Among 13 films that contain gallium, we seek one with a minimum direct gap of 0.905 eV to within 0.070 eV, calculating the minimum direct gap with r2SCAN in VASP 6.6.1 for one candidate at a time. The candidates are listed below together with their mean nearest-neighbour distance, as obtained in earlier calculations.

| candidate | crystal structure | film | mean nearest-neighbour distance (Å) |
|---|---|---|---|
| GaInAsN(11-20) | R3m | 3.6 Å | 2.0851 |
| Al2GaSbAs2(100) | I-4m2 | 8.4 Å | 2.4783 |
| Ga5As4P(100) | Imm2 | 7.9 Å | 2.3943 |
| GaIn2Sb3(100) | Imm2 | 6.8 Å | 2.7226 |
| GaSiO3(11-20) | P-31m | 7.0 Å | 1.7475 |
| Al2GaIn2P5(11-20) | R3m | 8.0 Å | 2.3719 |
| Ga2In3As5(11-20) | R3m | 4.2 Å | 2.4786 |
| Al2GaAsP2(010) | Imm2 | 7.8 Å | 2.3502 |
| Al2GaAs3(11-20) | P3m1 | 4.0 Å | 2.3853 |
| GaAlAs2(100) | Pmn2_1 | 8.0 Å | 2.4317 |
| SrAl2GaAs(11-20) | P3m1 | 4.2 Å | 2.6224 |
| GaInSbP(11-20) | P3m1 | 4.2 Å | 2.4307 |
| Ga2AsN(100) | Pmn2_1 | 3.6 Å | 1.9927 |

Earlier results for films that contain gallium indicate that those with a larger mean nearest-neighbour distance mostly have a smaller minimum direct gap, and this trend guides the choice of candidates.

The initial calculation, for GaAlAs2(100), returns a minimum direct gap of 1.468 eV. As this exceeds the target, a crystal with a larger mean nearest-neighbour distance is chosen next: GaIn2Sb3(100), with 2.7226 Å, which gives 0.778 eV. The last two results, joined by a straight line, point to a mean nearest-neighbour distance of about 2.6691 Å. Among the candidates left, SrAl2GaAs(11-20) is nearest, with 2.6224 Å, and gives 0.920 eV. The result agrees with 0.905 eV within the tolerance, so this crystal is the one sought.